At which strain along [110] under uniaxial stress does the mean nearest-neighbour distance of Pt2Si (I4/mmm) reach 2.458 Å, to within 0.001 Å? Calculations with HSE06 in the unnamed code can answer that. Not every setting is open to calculation. Runs can be carried out at -2, -1, 0, +1 and +2 % only.

A first calculation is made at 0 %. It returns 2.465 Å. The result so far is too high, and physics points the way: stretching a crystal usually moves its atoms apart. Moving accordingly to -2 % gives 2.458 Å. With that, the target of 2.458 Å is met within the tolerance after two runs.